### Maximum zone-centre phonon frequency without LO shift of WN (WC type) as a function of strain along [1-100] under uniaxial stress

The aim is to find the strain along [1-100] under uniaxial stress at which the maximum zone-centre phonon frequency without LO shift of WN (WC type) reaches 509.0 cm⁻¹, within 0.5 cm⁻¹. This is determined with LDA calculations in SIESTA 5.4.2. Runs are available at -1.6, -0.8, 0, +0.8 and +1.6 % and at no intermediate or further settings.

A first run at 0 % results in 504.9 cm⁻¹.

Because the value is too low and one point does not give the direction, the next run is at +1.6 %. The result is 502.2 cm⁻¹.

A linear estimate from the last two results gives about −2.43 %. The closest setting that can be used is −1.6 %, and it gives 512.1 cm⁻¹.

A straight line through the last two runs reaches the target at about −0.60 %. The nearest available setting is −0.8 %, which gives 508.8 cm⁻¹.

Since this is close enough to 509.0 cm⁻¹, the search is complete.